Calculations with PBEsol in the unnamed code determine the shear strain between [001] and [110] at which the mean nearest-neighbour distance of GaP (zinc blende) comes to 2.348 Å, within 0.001 Å. Runs are available only at 0, +1.5, +3 and +4.5 %.

The search starts at 0 %, which gives 2.355 Å. With the extreme setting, the first result was too high. The search therefore continued on the one remaining side with +3 %, which gave 2.341 Å.

By a straight line through the two latest values, the target lies at about +1.5 %. At +1.5 %, the nearest setting, the result is 2.348 Å. The target of 2.348 Å is met within the tolerance, and the search is complete.